For NiCu9Pt2 (P4/mmm), we searched for the biaxial strain in the (110) plane that brings the volume per atom to 11.490 Å³, allowing a deviation of 0.010 Å³, using LDA as implemented in VASP. Runs are available at -3, -2, -1 and 0 % and at no other settings.

Our first calculation was done at 0 %. It yields 11.598 Å³. The value so far is too high. Since stretching a crystal usually gives it more volume, the next run moved to -2 %, which gave 11.390 Å³. From a straight line through the last pair of results, the target should be reached near -1.0 %. The nearest setting available to us is -1 %, and it yields 11.493 Å³. This is within the tolerance of the target value, so the search ends here after three runs.